Out of 11 crystals that contain strontium, we want the one with an entropy at 298 K of 40.4 J/(K·mol of atoms) within 0.6 J/(K·mol of atoms). The entropy at 298 K comes from PET-OMAD-S calculations in UPET, done candidate by candidate. For each candidate, the volume per atom is known from earlier calculations and is given in the following table.

<table>
<tr><th>candidate</th><th>structure</th><th>volume per atom (Å³)</th></tr>
<tr><td>SrCaCu4Si4</td><td>Cmmm</td><td>16.290</td></tr>
<tr><td>SrMg2Sb2</td><td>P-3m1</td><td>29.520</td></tr>
<tr><td>SrPb3S4</td><td>Pm-3m</td><td>25.959</td></tr>
<tr><td>SrAs</td><td>P-62m</td><td>29.895</td></tr>
<tr><td>SrCaS2</td><td>P4/mmm</td><td>24.599</td></tr>
<tr><td>Sr4H4Br3Cl</td><td>I4mm</td><td>20.346</td></tr>
<tr><td>SrCa3Br2N2</td><td>Pm</td><td>20.808</td></tr>
<tr><td>SrLi</td><td>CsCl type</td><td>36.469</td></tr>
<tr><td>SrCaMg4Sb4</td><td>C2/m</td><td>28.639</td></tr>
<tr><td>Sr2Si</td><td>Pnma</td><td>31.922</td></tr>
<tr><td>Ba3SrTe4</td><td>Pm-3m</td><td>40.548</td></tr>
</table>

Among crystals that contain strontium, a larger volume per atom mostly goes with a higher entropy at 298 K, according to earlier results. This tells us where to look first.

Our first calculation is for SrCaMg4Sb4: 37.4 J/(K·mol of atoms). That is too low, so next we take a crystal with a larger volume per atom: SrAs, whose volume per atom is 29.895 Å³. It gives 40.5 J/(K·mol of atoms). This is within the tolerance, so the search ends with this crystal after two runs.